**Tuning the mean nearest-neighbour distance of Sc5Al3N8 (Cmm2) by share of Al replaced by In**

We search for the share of Al replaced by In at which the mean nearest-neighbour distance of Sc5Al3N8 (Cmm2) reaches 2.1691 Å within 0.0070 Å, computing each run with PET-MAD-S 1.6+D3(BJ) in UPET. Runs are possible only at 0, 33.3, 66.7 and 100 %, and the search therefore stays within this set.

At 100 %, the first calculation yields 2.2371 Å.

With the first setting at the edge of the range and its value too high, the search has only one direction to go. It proceeds to 33.3 %, which gives 2.1473 Å.

Since the results at 33.3 % and 100 % bracket the target, we choose 66.7 %, which lies in between, and obtain 2.1736 Å.

This lies within the tolerance, and the search ends after three runs.

The table that follows gives the complete list of runs, ordered as we perform them.

```
share replaced (%)  mean nearest-neighbour distance (Å)
100                                              2.2371
33.3                                             2.1473
66.7                                             2.1736
```